Task: find the strain along [0001] under uniaxial stress at which CoPd (R-3m) has a mean nearest-neighbour distance of 2.622 Å ± 0.001 Å, using MACE-MPA-0 in MACE 0.3.16. Runs can be done only at -1.5, -1, -0.5 and 0 %.

Starting point: 0 %, giving 2.644 Å. So far the result is too high, and stretching a crystal usually moves its atoms apart. The search therefore moves to -0.5 % and obtains 2.637 Å. A straight line through the last two results points to roughly -1.57 %. We take -1.5 %, the nearest setting available, and get 2.622 Å. The result is close enough to 2.622 Å, and the search ends here.